**Screening crystals that contain phosphorus for a specified density**

Among 13 crystals that contain phosphorus, one is sought whose density lies within 0.200 g/cm³ of 2.150 g/cm³. Each candidate is calculated in turn with PET-OMAD-S in UPET.

The candidates with their known mean atomic mass are as follows.

| candidate | mean atomic mass (u) |
|---|---|
| Cu6AsP (P4/mmm) | 60.9 |
| Al4Sb3P (Pmm2) | 63.0 |
| Al2GaAsP2 (Imm2) | 43.4 |
| Al12Sb3As8P (Cm) | 55.0 |
| TaReWP3 (Cm) | 107.3 |
| Al5InAsP5 (R3) | 40.0 |
| ZnSiP2 (I-42d) | 38.9 |
| KMgP (P4/nmm) | 31.5 |
| AlGaIn8As4P6 (P1) | 75.0 |
| Al4GaInAs2P4 (C2) | 47.2 |
| Cu3PS4 (Pm) | 43.7 |
| Al2PN (Cm) | 24.7 |
| Ga2B4P3N3 (Cm) | 26.5 |

Earlier work on crystals that contain phosphorus shows that a higher mean atomic mass is mostly found together with a higher density, and this is used to direct the search.

The search starts with Al12Sb3As8P, which gives 3.790 g/cm³. Since the value lies above the target, Al5InAsP5 is chosen for its lower mean atomic mass of 40.0 u. Its result is 3.074 g/cm³. This is too high, so a crystal with a lower mean atomic mass is taken next: KMgP, with 31.5 u. It gives 2.132 g/cm³. This is the crystal that was sought, and the search ends.